Search over biaxial strain in the (001) plane for NiO (rock salt): the net spin moment per atom should come to 0.654 μB within 0.004 μB. Calculations: PBEsol, FLEUR MaX-R8.1. Runs are limited to -2, -1, 0, +1 and +2 %.

Initial setting -1 % gives 0.574 μB. The value is below the target, and the direction is not yet known. Second run at 0 % gives 0.592 μB.

Continuing in the same direction to +2 % gives 0.654 μB. This is within the tolerance, so the search ends.

The runs described so far, in the order they were made:

| strain (%) | net moment per atom (μB) |
|---|---|
| -1 | 0.574 |
| 0 | 0.592 |
| 2 | 0.654 |